### Selection of a crystal from crystals of four elements by its minimum direct gap

The question is which of 10 crystals of four elements has a minimum direct gap of 1.58 eV, within 0.08 eV. The minimum direct gap is calculated with PBE in the unnamed code, one candidate at a time.

The following table gives each candidate with its mean atomic mass, known beforehand.

\begin{tabular}{lrr}
\hline
candidate & structure & mean atomic mass (u) \\
\hline
Ga5InAsP5 & P3m1 & 58 \\
Mg2ZnCdO4 & Amm2 & 36 \\
ScAl2InN4 & P3m1 & 34 \\
RbGeIBr2 & P4/mmm & 89 \\
LaYTa2S8 & Cm & 71 \\
AlGaIn2S6 & R3 & 52 \\
HfTi2Pb3O9 & P4mm & 69 \\
Ba2SbPO6 & Fm-3m & 52 \\
AlIn3As2P2 & R3m & 73 \\
Mg3CdGe4O8 & Pm & 38 \\
\hline
\end{tabular}

Earlier results for crystals of four elements show a trend. Those with a higher mean atomic mass mostly have a smaller minimum direct gap. This guides the choice of candidates.

Ga5InAsP5 is calculated first. It gives 0.72 eV. The result falls short. The search moves to a lower mean atomic mass. The candidate is Mg3CdGe4O8, at 38 u. The result is 1.40 eV. The last result is too low. A crystal with a lower mean atomic mass is next. This is ScAl2InN4, with a mean atomic mass of 34 u. It gives 1.62 eV. The tolerance is met. This crystal is the result of the search.